At which biaxial strain in the (001) plane does the maximum zone-centre phonon frequency without LO shift of ZrHfO4 (Cmmm) come to 754.60 cm⁻¹, within 4.00 cm⁻¹? I answered this with PBEsol calculations in VASP 6.6.1. The settings are limited to -1.5, 0, +1.5 and +3 %, so any run has to use one of them.

The first run, at 0 %, gave 783.92 cm⁻¹. The result lies above the target, but one run says nothing about the direction, so I added a run at -1.5 %. That gave 810.88 cm⁻¹. Drawing a straight line through the last two results, I expected the target near +1.6 %. The closest setting I could use was +1.5 %, which gave 757.21 cm⁻¹. Since this lies within the tolerance, no further runs were needed. The search took three runs in total.